Which of the crystals of space group I-4m2 has the wanted minimum direct gap

This entry records a search among 11 crystals of space group I-4m2 for a minimum direct gap of 3.2 eV, within 0.1 eV. I run PBE in ABINIT 10.8.3 for one candidate at a time.

From earlier calculations I already have the mean nearest-neighbour distance for every candidate, listed below.

```json
[
  {"candidate": "Al3As2P", "mean nearest-neighbour distance (Å)": 2.44},
  {"candidate": "HfTiO4", "mean nearest-neighbour distance (Å)": 2.00},
  {"candidate": "ZrHfSi2O8", "mean nearest-neighbour distance (Å)": 1.72},
  {"candidate": "NbAlSi2O8", "mean nearest-neighbour distance (Å)": 1.69},
  {"candidate": "AlGa2P3", "mean nearest-neighbour distance (Å)": 2.38},
  {"candidate": "GaIn2P3", "mean nearest-neighbour distance (Å)": 2.50},
  {"candidate": "GeSnO4", "mean nearest-neighbour distance (Å)": 1.95},
  {"candidate": "TaAlO4", "mean nearest-neighbour distance (Å)": 1.95},
  {"candidate": "HfGeO4", "mean nearest-neighbour distance (Å)": 1.94},
  {"candidate": "Zn2CdS3", "mean nearest-neighbour distance (Å)": 2.40},
  {"candidate": "Al3Sb2P", "mean nearest-neighbour distance (Å)": 2.56}
]
```

Earlier results for crystals of space group I-4m2 show that those with a larger mean nearest-neighbour distance mostly have a smaller minimum direct gap. I use this to guide the choice. The first candidate is NbAlSi2O8, and its minimum direct gap comes out as 3.5 eV. That is too high, so I take a crystal with a larger mean nearest-neighbour distance: ZrHfSi2O8, with 1.72 Å. It gives 5.0 eV. With ZrHfSi2O8 the value went the wrong way, contrary to the rule of thumb. The mean nearest-neighbour distance alone does not decide it, and I go on. To bring the value down I go to a larger mean nearest-neighbour distance: AlGa2P3 at 2.38 Å gives 1.8 eV. Going by a straight line through the last two results, the target lies near a mean nearest-neighbour distance of 2.09 Å. The closest remaining candidate is HfTiO4, at 2.00 Å, which gives 2.5 eV. To bring the value up I go to a smaller mean nearest-neighbour distance: HfGeO4 at 1.94 Å gives 3.1 eV. I stopped here, since this crystal fits the target of 3.2 eV.